This section describes how I searched for the biaxial strain in the (0001) plane at which the c-axis product of resistivity and mean free path of WC (WC type) equals 32.14 ×10⁻¹⁶ Ω m² within 0.30 ×10⁻¹⁶ Ω m², with calculations at the PBEsol level in the unnamed plane-wave code. Only 0, +1, +2 and +3 % can be used as settings.

The first run, at +1 %, gives 30.20 ×10⁻¹⁶ Ω m². The value is too low. Since one run alone does not indicate the direction, I tried +2 % next and obtained 32.11 ×10⁻¹⁶ Ω m². The value is within the tolerance, so the search was complete after two runs.